Finding the right pressure for a chosen elastic constant C12 in SiGe (zinc blende)

Calculations with PBEsol, run in Quantum ESPRESSO, are used here to find the pressure that brings the elastic constant C12 of SiGe (zinc blende) to 59.65 GPa within 1.00 GPa. Here the choice is restricted: a run can be set up at 0, 1.5, 3, 4.5 and 6 GPa, but nowhere else.

The first run, at 0 GPa, gives 52.47 GPa. With the first run at a limit of the range and its value too low, the remaining candidates all lie on one side. Trying 1.5 GPa next gives 58.96 GPa. That meets the target within the tolerance, so no further runs are needed.